Which pressure brings the density of BaHf2PbO6 (P4/mmm) to 9.59 g/cm³, within 0.02 g/cm³, was established by successive PBEsol calculations with the unnamed plane-wave code. Only the settings 0, 2.5, 5 and 7.5 GPa can be examined, as the runs are restricted to these values.

Starting at 0 GPa, the calculation gives 9.34 g/cm³.

Because pressure raises the density, a result that is too low points to the side of the range where 5 GPa lies, and the run at that setting gave 9.60 g/cm³.

This lies within the tolerance, and the search ended there.